Crystals of space group I-4m2 that contain arsenic screened for a target maximum zone-centre phonon frequency without LO shift

Which of 10 crystals of space group I-4m2 that contain arsenic has a maximum zone-centre phonon frequency without LO shift of 199 cm⁻¹, within 4 cm⁻¹? The maximum zone-centre phonon frequency without LO shift is calculated with PET-MAD-S 1.6 in UPET, one candidate at a time. Earlier calculations give the bulk modulus of all candidates. They are collected in the following table.

| candidate | bulk modulus (GPa) |
|---|---|
| AlIn4As3P2 | 62.3 |
| GaIn2As2P | 60.3 |
| Al2GaAs2P | 69.5 |
| Al5Sb3As2 | 56.8 |
| GaIn2As2N | 77.2 |
| AlGa2As2P | 69.3 |
| In5Sb4As | 45.9 |
| Al2GaSbAs2 | 61.1 |
| Al3SbAs2 | 61.3 |
| In5As4P | 57.1 |

In earlier results for crystals of space group I-4m2 that contain arsenic, the maximum zone-centre phonon frequency without LO shift is mostly higher where the bulk modulus is higher. This was taken as a guide for the search among crystals of space group I-4m2 that contain arsenic.

The first candidate is In5As4P. Its maximum zone-centre phonon frequency without LO shift comes out as 301 cm⁻¹.

Since the result is too high, In5Sb4As follows, its bulk modulus being lower at 45.9 GPa. It gives 200 cm⁻¹.

This matches the target within the tolerance, and the search ends with this crystal.